## Searching films with (010) faces for a given ionisation energy

The task is to find, among 12 films with (010) faces, one whose ionisation energy is 4.559 eV within 0.100 eV. The ionisation energy comes from rSCAN calculations in VASP, run for one candidate at a time. All geometries come from an earlier relaxation with PBEsol.

Earlier calculations already provide the band gap of all candidates:

```
candidate	crystal structure	film	band gap (eV)
CsRbCu2O4(010)	Amm2	12.7 Å	0.7
TiO2(010)	Pbca	13.8 Å	2.7
CsInTe3(010)	P2_1/c	19.9 Å	1.4
Li2HfO3(010)	C2/c	13.4 Å	3.6
RbC2N3(010)	Pbcm	9.8 Å	4.9
Sc2AlIn3N6(010)	–	10 Å, N at the surface	0.6
Sb4Te3Se3(010)	C2/m	8.3 Å	1.0
BiSbSe3(010)	Cc	14.9 Å	0.9
Ge5Te3S2(010)	Cm	8.0 Å	0.9
CaHgF4(010)	Cmmm	11.1 Å	2.4
GeSnSb2Te3Se2(010)	Cm	5.9 Å	0.8
AlIn2SbAs2(010)	Imm2	8.6 Å	0.9
```

Earlier results for films with (010) faces show that those with a larger band gap mostly have a higher ionisation energy. That guides the choice of the next candidate.

1. First up is AlIn2SbAs2(010). Its ionisation energy comes out at 4.948 eV.
2. Too high. The next candidate is Sc2AlIn3N6(010), whose band gap is smaller at 0.6 eV, and it gives 4.138 eV.
3. A straight line through the last two results puts the target at a band gap of about 0.8 eV. Of the remaining candidates, GeSnSb2Te3Se2(010) comes closest with 0.8 eV, and it gives 4.552 eV.

With this result inside the tolerance, the search is complete after three runs.